I wanted the biaxial strain in the (100) plane at which Fe2Co3Pt (Cmmm) has a density of 10.98 g/cm³, to within 0.02 g/cm³. To find it, I ran PET-OMat-S in UPET. I have -1.6, -0.8, 0, +0.8 and +1.6 % to choose from when setting up runs, and nothing in between.

Starting at -1.6 %, I get 11.23 g/cm³. The result so far is too high. Since stretching a crystal usually lowers its density, I moved to -0.8 %, which gives 11.10 g/cm³. A straight line through the last two runs reaches the target at about -0.06 %. The nearest setting available is 0 %, which gives 10.98 g/cm³. That is close enough to 10.98 g/cm³, so I ended the search here.